### Effect of share of O replaced by S on the lattice parameter c of ZrHfO4 (Cmmm)

This section determines the share of O replaced by S at which ZrHfO4 (Cmmm) has a lattice parameter c of 3.3547 Å, within 0.0200 Å, using PBE in GPAW. Runs are restricted to 0, 25, 50, 75 and 100 %, and no intermediate settings can be computed.

Starting at 50 %, the calculation yields 3.4022 Å. The result exceeds the target. To find which way to move, a second run is made at 25 %, with 3.3519 Å. Since the result falls within the tolerance of the target, the search ends.